# Selecting from crystals that contain lead for a required formation energy

Among 10 crystals that contain lead, we search for one whose formation energy is −1.9958 eV/atom within 0.1000 eV/atom. The candidates are calculated one by one with r2SCAN, using VASP.

The candidates and their mean nearest-neighbour distance, as known from earlier calculations, are these:

| candidate | structure | mean nearest-neighbour distance (Å) |
|---|---|---|
| Zn3PbSe4 | Pm-3m | 2.7857 |
| HgRhPb4 | I422 | 3.0232 |
| BaTi2PbO6 | Amm2 | 2.0336 |
| HgPb3S4 | P3m1 | 2.7010 |
| LuTaPb2O6 | P4/mmm | 2.1767 |
| Mg2Hg2GePb3As8 | C2 | 2.5835 |
| Sn2Pb2TeSe2S | P4/mmm | 2.9929 |
| BaCaSn4Pb2O12 | P4/mmm | 2.2071 |
| Ba2PbBiO6 | C2/m | 2.2878 |
| Ba2ZrPbO6 | Fm-3m | 2.2752 |

Earlier results for crystals that contain lead show that those with a larger mean nearest-neighbour distance mostly also have a higher formation energy. We used this to guide the choice of candidates. The search begins with Mg2Hg2GePb3As8. Its formation energy is −0.1085 eV/atom. To bring the value down, we take BaTi2PbO6, which has a smaller mean nearest-neighbour distance (2.0336 Å). This gives −3.0147 eV/atom. The next candidate is chosen with a straight line through the last two results, which meets the target at a mean nearest-neighbour distance of about 2.2264 Å. This is closest to BaCaSn4Pb2O12 (2.2071 Å), which gives −2.0024 eV/atom. This is within the tolerance of the target value, so this crystal is the one we wanted and no further candidates need to be checked.